The task is to find the biaxial strain in the (0001) plane at which the density of CrMoN2 (P-3m1) reaches 7.94 g/cm³, within 0.03 g/cm³. We answer this with PET-MAD-S 1.6 calculations in UPET 0.3.1. In this workflow the setting can take the values -1.5, 0, +1.5 and +3 % and nothing in between.

At 0 %, the first calculation gives 8.08 g/cm³.

The current value is too high. Since stretching a crystal usually lowers its density, the next setting has to lie on the side that corrects this, which is +3 %. It gives 7.76 g/cm³.

A straight line through the last two runs reaches the target at about +1.3 %. The nearest setting available is +1.5 %, which gives 7.92 g/cm³.

The result is within the tolerance, which ends the search.